**A target ionisation energy among films with (001) faces**

The goal is to find, among 16 films with (001) faces, a crystal whose ionisation energy is 6.09 eV to within 0.10 eV. The ionisation energy was computed with PBE in CP2K 2026.2, candidate by candidate. The table below lists the band gap of each candidate, as known from earlier calculations.

```
candidate       crystal structure                   film  band gap (eV)
Ta3N5(001)                   Cmcm                 10.3 Å          1.255
BiSeCl(001)                  Pnma                  7.8 Å          1.782
Cs2CdF4(001)               I4/mmm                 22.3 Å          3.957
MgO(001)                rock salt                  8.4 Å          3.543
CO2(001)                 P4_12_12                  4.2 Å          5.178
PtSb2(001)                   Pa-3                  6.5 Å          0.154
MgHf2O5(001)                 Cmcm                 15.7 Å          3.775
ZnO(001)                rock salt                 12.8 Å          0.622
HfGeO4(001)                I4_1/a                 10.4 Å          3.500
ZrO2(001)                  P2_1/c                  8.0 Å          3.930
ZnSnO3(001)                  C2/m                  6.0 Å          1.765
Hf3W2O10(001)                   –  8 Å, W at the surface          0.394
LaTaO4(001)                  C2/m                 14.2 Å          3.405
Co2SbAsS2(001)               P2_1                 11.5 Å          0.261
SrTe2(001)                   Pa-3                 15.9 Å          1.505
Ba2PbO4(001)               I4/mmm                 20.1 Å          1.030
```

For films with (001) faces, earlier results suggest that those with a larger band gap mostly have a higher ionisation energy too. That helps narrow down which candidate to try.

1. SrTe2(001) comes first, at 4.34 eV.
2. The value falls short, so the search moves to a larger band gap. HfGeO4(001), with 3.500 eV, comes out at 7.51 eV.
3. That's too high, so next is a crystal with a smaller band gap: BiSeCl(001), at 1.782 eV. It gives 6.13 eV.

This one meets the target of 6.09 eV, so the search ends here after three runs.